# Finding the pressure at which YTaPb2O6 (P4/mmm) reaches a chosen band gap

For YTaPb2O6 (P4/mmm), the question is what pressure gives a band gap of 1.513 eV, within 0.009 eV. Runs at different settings were calculated in CP2K with PBE. No settings other than 0, 4, 8 and 12 GPa can be used in the calculations.

Starting at 0 GPa, the calculated value is 1.683 eV.

Since the first result was too high and it came from the setting at the very end of the range, the search had to move in the only direction left. This led to 8 GPa, which gave 1.593 eV.

A straight line through the last two runs reaches the target at about 15.1 GPa. The nearest setting available is 12 GPa, which gives 1.510 eV.

This is within the tolerance of the target, so the search ends here.